# Finding the biaxial strain in the (11-20) plane at which LuNi5 (P6/mmm) attains a target volume per atom

At what biaxial strain in the (11-20) plane does the volume per atom of LuNi5 (P6/mmm) come to 12.92 Å³, within 0.04 Å³? Calculations with MACE-MPA-0 in MACE provide the answer. Only a fixed set of settings could be run, namely -2.4, -1.2, 0, +1.2 and +2.4 %.

The first run, at 0 %, gave 13.28 Å³. The last result was too high, and because stretching a crystal usually gives it more volume, the following run used −1.2 %. It returned 13.10 Å³. A straight line through the last two runs reaches the target at about −2.4 %. The nearest available setting is −2.4 %, and it gave 12.93 Å³. With this value inside the tolerance, I ended the search, having made three runs.

I list the runs here in the order in which they were performed.

```
strain (%)  volume per atom (Å³)
0                          13.28
−1.2                       13.10
−2.4                       12.93
```